Calculations with PBE in GPAW are used, one candidate at a time, to find which of 9 crystals that contain cadmium reaches a shear modulus of 16.79 GPa, allowing 1.00 GPa. Values of the mean nearest-neighbour distance from earlier calculations are available for all candidates and are shown below.

\begin{tabular}{lrr}
\hline
candidate & structure & mean nearest-neighbour distance (Å) \\
\hline
CdZnS2 & Pmc2\_1 & 2.4086 \\
Zn2CdSe2S & Cm & 2.4403 \\
KCdF3 & cubic perovskite & 2.4112 \\
BaCd2Sb2 & P-3m1 & 3.0468 \\
MgCd3Se4 & P3m1 & 2.6468 \\
MgCdSn2O6 & R3 & 2.0866 \\
CdSe & P6\_3/mmc & 2.6736 \\
CaCdSn2O6 & R3 & 2.1162 \\
Cd2HgS3 & P3m1 & 2.5690 \\
\hline
\end{tabular}

Among crystals that contain cadmium, a larger mean nearest-neighbour distance has generally gone together with a lower shear modulus in earlier results, which helps to decide which candidate to try. The calculation for MgCdSn2O6, the first candidate, yields a shear modulus of 56.50 GPa. Since the result lies above the target, the next candidate should have a larger mean nearest-neighbour distance. The crystal CdSe, with 2.6736 Å, gives 14.45 GPa. The last two results, taken on a straight line, point to a mean nearest-neighbour distance of about 2.6409 Å, so MgCd3Se4 is chosen, whose mean nearest-neighbour distance of 2.6468 Å is closest among those left. It gives 15.07 GPa. To bring the result up, a crystal with a smaller mean nearest-neighbour distance is needed, and Cd2HgS3, with a mean nearest-neighbour distance of 2.5690 Å, gives 16.99 GPa. With this the result falls inside the tolerance, which identifies the crystal that was looked for.